The task for Si9Ge (R3m) is to find the biaxial strain in the (0001) plane that brings its band gap to 0.384 eV, within 0.020 eV, using PBE calculations in VASP. Available settings for the runs: -2.25, -1.5, -0.75 and 0 %, and no others.

At 0 %, the first calculation returns 0.558 eV. With the starting run at the edge of the range and its value too high, all remaining candidates lie on one side. Result for -1.5 %: 0.426 eV.

From the last two runs, a linear estimate gives roughly -1.98 %. The closest setting that can be run is -2.25 %, and it yields 0.337 eV. Outcome: nothing within tolerance. Results for the neighbouring settings -2.25 % and -1.5 % lie on either side of 0.384 eV. -1.5 % comes closest with 0.426 eV, and a straight line between the two reaches the target at about -1.85 %.